Screening of crystals with the antifluorite structure for a given elastic constant C12

This report covers a search among 11 crystals with the antifluorite structure for an elastic constant C12 of 17.71 GPa within 4.00 GPa. Each candidate is calculated separately with PBE in VASP. Earlier calculations give the following values of mean nearest-neighbour distance for the candidates.

```
candidate  mean nearest-neighbour distance (Å)
K2S                                       3.23
Cu2Te                                     2.67
Mg2Pt                                     2.72
Cu2Ru                                     2.49
Be2C                                      1.88
Hg2Pt                                     2.83
Ca2Si                                     3.10
Cu2S                                      2.42
Hg2Sn                                     3.07
Co2P                                      2.23
Ti2Ni                                     2.53
```

In earlier results for crystals with the antifluorite structure, mean nearest-neighbour distances and elastic constants C12 mostly moved in opposite directions: a larger mean nearest-neighbour distance, a lower elastic constant C12. This trend guides the selection here.

The first candidate is Ti2Ni. Its elastic constant C12 comes out as 101.10 GPa.

Too high. Moving to a larger mean nearest-neighbour distance, K2S (3.23 Å) is calculated and yields 10.49 GPa.

By a linear estimate the target corresponds to a mean nearest-neighbour distance of about 3.17 Å. The nearest remaining candidate, Ca2Si (3.10 Å), gives 14.05 GPa.

The value agrees with 17.71 GPa within tolerance, which identifies this crystal as the one being searched for.